At which thickness of a film with (110) faces does the minimum direct gap of ThSiO4 (I4_1/amd) come to 4.312 eV, within 0.020 eV? We determine this with PBEsol in the unnamed plane-wave code. The available settings are 5, 7.6, 10.1 and 12.6 Å, and no others.

The search begins at 5 Å, where the result is 3.875 eV. A first result below the target at the outermost setting leaves only one direction open. The search therefore turns to 7.6 Å and finds 4.115 eV. The result approaches the target but does not reach it. A run further on, at 10.1 Å, gives 4.238 eV. We move further in the same direction, to 12.6 Å, since the last step falls short. This yields 4.299 eV. With this value inside the tolerance, no further run is needed.